The task is to find the biaxial strain in the (0001) plane at which ZnHgS2 (P3m1) has a band gap of 1.43 eV, within 0.01 eV. The runs use HSE06@PBE in GPAW. The crystal structures were relaxed beforehand with another method, PBEsol. Results can be obtained for -3.6, -2.4, -1.2 and 0 %, and for no other settings.

Starting at 0 %, the result is 1.46 eV. Result of the first run: too high, at an extreme setting. That leaves the settings on one side only. Next: −2.4 %, which gives 1.39 eV.

Drawing a straight line through the last two results puts the target at about −1.0 %, so −1.2 % is run next and gives 1.43 eV. That result is close enough to the target of 1.43 eV, and the search stops after three runs.